# Finding the shear strain between [0001] and [11-20] that gives ScAlGaN3 (P3m1) the wanted band gap

This memo records a search for the shear strain between [0001] and [11-20] at which ScAlGaN3 (P3m1) reaches a band gap of 1.10 eV, give or take 0.01 eV. All runs use LDA in FLEUR MaX-R8.1. Before these calculations, all structures had been relaxed with PBEsol. For this check, calculations are possible at 0, +1.8, +3.6 and +5.4 % only, and I cannot add intermediate settings.

The first run, at 0 %, gives 1.25 eV. The first run was at the end of the setting range, and its value was too high. With only one direction left, I moved to +3.6 %, which gave 1.15 eV.

The straight line through the last two results meets the target at about +5.4 %. At +5.4 %, the closest setting, the result is 1.10 eV. That is within tolerance, so I stopped there.